Which of 13 crystals of space group R-3m that contain molybdenum has a Fermi velocity of 6.46 ×10⁵ m/s, within 0.20 ×10⁵ m/s, is examined here with r2SCAN in VASP, the Fermi velocity being calculated for one candidate at a time. The calculations were carried out on structures that had already been relaxed with PBE. The table below lists the known mean atomic mass of each candidate.

```json
[
  {"candidate": "TaMoC2", "mean atomic mass (u)": 75.23},
  {"candidate": "IrMo", "mean atomic mass (u)": 144.09},
  {"candidate": "Mo2N", "mean atomic mass (u)": 68.64},
  {"candidate": "CoMo", "mean atomic mass (u)": 77.44},
  {"candidate": "TiMoN2", "mean atomic mass (u)": 42.96},
  {"candidate": "RhMo", "mean atomic mass (u)": 99.43},
  {"candidate": "ZrMoC2", "mean atomic mass (u)": 52.80},
  {"candidate": "RuMoN2", "mean atomic mass (u)": 56.26},
  {"candidate": "ZrMoN2", "mean atomic mass (u)": 53.80},
  {"candidate": "WMo3", "mean atomic mass (u)": 117.92},
  {"candidate": "W3Mo", "mean atomic mass (u)": 161.87},
  {"candidate": "TiMoC2", "mean atomic mass (u)": 41.96},
  {"candidate": "CrMoC2", "mean atomic mass (u)": 42.99}
]
```

Among crystals of space group R-3m that contain molybdenum, a higher mean atomic mass has been found in earlier results to go mostly with a higher Fermi velocity, and the selection was guided accordingly.

For TaMoC2, the first crystal calculated, the Fermi velocity comes out as 5.88 ×10⁵ m/s. The value is too low, and RhMo, having a higher mean atomic mass of 99.43 u, is therefore examined. It gives 6.12 ×10⁵ m/s. A straight-line estimate through the latest two results gives a mean atomic mass of about 133.71 u. Of the candidates not yet calculated, IrMo lies nearest, at 144.09 u, and yields 6.56 ×10⁵ m/s. This crystal meets the target within the tolerance and is thus the one being looked for.